For NiCu3 (Cmmm), the pressure required to bring the Fermi velocity to 5.89 ×10⁵ m/s, within 0.01 ×10⁵ m/s, was established by a series of r2SCAN calculations with VASP. The available settings are restricted to 0, 1.5, 3, 4.5 and 6 GPa.

A first run at 1.5 GPa gave 5.82 ×10⁵ m/s.

The value was too low. To establish the direction of the change, a further run was carried out at 4.5 GPa, which gave 5.89 ×10⁵ m/s. With this value, the target is reproduced within the tolerance, and the search was terminated.